### A target elastic constant C13 among crystals of space group I-42m that contain selenium

Here we search 10 crystals of space group I-42m that contain selenium for one whose elastic constant C13 comes to 38.91 GPa within 0.90 GPa. Calculations with PBEsol in the unnamed code are run for one candidate at a time.

The following table gives, for each candidate, the mean nearest-neighbour distance found in earlier calculations.

```
candidate   mean nearest-neighbour distance (Å)
MgCu2SiSe4                                 2.36
Cu2AgPSe4                                  2.34
MgAg2SiSe4                                 2.41
Al4GeSb2Se                                 2.52
Li2HgSiSe4                                 2.39
Mg2ZnCdSe4                                 2.50
In4GeSb2Se                                 2.69
Ca2GaAgSe4                                 2.55
Ga4GeSb2Se                                 2.51
AlAgHg2Se4                                 2.50
```

A useful guide here comes from earlier results for crystals of space group I-42m that contain selenium. In these, a larger mean nearest-neighbour distance is mostly found together with a lower elastic constant C13, and we chose candidates accordingly. The first candidate is MgAg2SiSe4, and its elastic constant C13 comes out as 49.72 GPa. This is too high, so we next take a crystal with a larger mean nearest-neighbour distance: Ga4GeSb2Se, whose mean nearest-neighbour distance is 2.51 Å. It gives 38.55 GPa. This crystal fulfils the target of 38.91 GPa. It is the one we were looking for, found after two runs.